Search over 10 crystals that contain gallium for a c-axis lattice thermal conductivity at 300 K of 21.85 W/(m K), to within 3.00 W/(m K). Calculations: PET-MAD-S 1.6+D3(BJ) in UPET, one crystal at a time. Table of transverse speeds of sound for the candidates, taken from earlier calculations:

```
candidate	transverse speed of sound (km/s)
GaAlP2 (P3m1)	3.89
GaAsS4 (I-4)	2.30
Ga3In2N5 (I-4m2)	3.54
Ga3In2Sb5 (I-4m2)	2.08
AlGa4P5 (R3m)	3.60
Ga6As5P (P3m1)	2.87
AlGa4Sb5 (R3m)	2.30
AlGa4As5 (R3m)	2.85
GaP (wurtzite)	3.49
AlGa4N5 (R3m)	4.53
```

Guide for the search: among crystals that contain gallium, the transverse speed of sound and the c-axis lattice thermal conductivity at 300 K have mostly risen together in earlier results, a higher transverse speed of sound going with a higher c-axis lattice thermal conductivity at 300 K.

For AlGa4N5, taken first, the calculated c-axis lattice thermal conductivity at 300 K is 90.41 W/(m K). The value is too high, so the next pick has a lower transverse speed of sound. Ga6As5P, with 2.87 km/s, gives 22.57 W/(m K). This crystal meets the target of 21.85 W/(m K). Search ended after two runs.